# Searching crystals of four elements for a wanted formation energy

Take 12 crystals of four elements. We look for a formation energy of -1.95 eV/atom, with a tolerance of 0.10 eV/atom. We calculate one crystal after another with PBEsol in SIESTA. Earlier calculations already give the volume per atom for each candidate. The table shows them.

```
candidate           volume per atom (Å³)
Ba2CaWO6 (I4/m)                     14.7
Cd4TeSeS2 (I-4)                     27.4
Zn4CdSe4S (Imm2)                    23.3
GaInBiSb (R3m)                      33.8
Si2GePbO8 (P3m1)                    21.4
TiSnPb2O6 (Fm-3m)                   13.0
ScNbSi2Te8 (Cm)                     27.0
NbAlSe2O2 (Cmmm)                    15.4
NaGaSnS4 (I-4)                      25.5
Sc2GeTe3Se (Imm2)                   26.7
LaTlAsCl (R3m)                      31.3
Ca2ZrHfO6 (P4/mmm)                  13.6
```

Earlier results give us a hint for crystals of four elements. Those with a larger volume per atom mostly have a higher formation energy as well. We let this guide the choice. The search begins with Sc2GeTe3Se. Its formation energy is -0.93 eV/atom. Too high. We move to Si2GePbO8, whose volume per atom is smaller at 21.4 Å³. That gives -1.56 eV/atom. The value is above the target. Next comes a crystal with a smaller volume per atom: NbAlSe2O2, at 15.4 Å³. Its result is -1.53 eV/atom. With NbAlSe2O2, we got further from the target. The rule of thumb did not hold here. The volume per atom clearly is not the whole story. Since the result lies above the target, we turn to a crystal with a smaller volume per atom, namely TiSnPb2O6 at 13.0 Å³. It gives -1.96 eV/atom. This is close enough to -1.95 eV/atom. So this crystal is the one we wanted.